Task: among 11 crystals of space group P3m1, find one whose density is 5.01 g/cm³, within 0.10 g/cm³. Candidates are computed one after another. We use PBE in VASP 6.6.1.

We already know the mean atomic mass of every candidate. The table lists these values.

```
candidate,mean atomic mass (u)
EuZn2SeC,74.74
Mg2Cd4TeS5,65.51
MnZnTeO,65.98
CdCu3O4,45.88
Cd3Hg3Se2S4,102.10
AlGaBi2,128.67
AlIn2Sb3,103.65
YGaN2,46.66
Ga8P3N5,45.05
CoCuSnBi,112.54
Ca2Zn2SeS3,48.26
```

Earlier results for crystals of space group P3m1 show a pattern. Those with a higher mean atomic mass mostly have a higher density. This guides the choice.

The first candidate is EuZn2SeC. Its density comes out as 6.80 g/cm³. The result lies above the target. So we move to a lower mean atomic mass. Ga8P3N5, with 45.05 u, gives 5.03 g/cm³. This crystal meets the target of 5.01 g/cm³. The search stops here.